## Mean nearest-neighbour distance across crystals that contain zirconium: searching for a target value

To find which of 10 crystals that contain zirconium has a mean nearest-neighbour distance of 2.31 Å within 0.02 Å, I calculated the mean nearest-neighbour distance for one candidate at a time with r2SCAN in the unnamed plane-wave code.

For each candidate the mean atomic mass is already available:

| candidate | mean atomic mass (u) |
|---|---|
| Zr2CN (P-6m2) | 52.12 |
| ZrHfZn2O6 (Fm-3m) | 49.65 |
| Zr3SnO8 (Cm) | 43.36 |
| BaZrAl2O6 (R32) | 37.85 |
| ZrTiCu (P4/nmm) | 67.55 |
| ZrHf2SiO8 (Pmm2) | 50.36 |
| ZrHf2TiO8 (I-4) | 52.01 |
| ZrNbN (P3m1) | 66.05 |
| ZrSnPb2O6 (P4/mmm) | 72.03 |
| ZrPd6Si3Ge3 (P-6m2) | 79.38 |

Looking at earlier results for crystals that contain zirconium, the ones with a higher mean atomic mass mostly show a larger mean nearest-neighbour distance, so the mean atomic mass serves as a guide in the choice.

For ZrPd6Si3Ge3, the first one tried, the mean nearest-neighbour distance is 2.51 Å.

Too high. A lower mean atomic mass should help, so ZrTiCu is next, with a mean atomic mass of 67.55 u, and it gives 2.71 Å.

Contrary to the rule of thumb, ZrTiCu ends up further from the target, so other things besides the mean atomic mass matter. To bring the value down, the next candidate needs a lower mean atomic mass. That is Zr3SnO8, with 43.36 u, which gives 2.00 Å.

A linear estimate from the last two results suggests a mean atomic mass of about 53.92 u. Among those left, Zr2CN is closest with 52.12 u. Its result is 2.30 Å.

So this crystal is the one, found after four runs.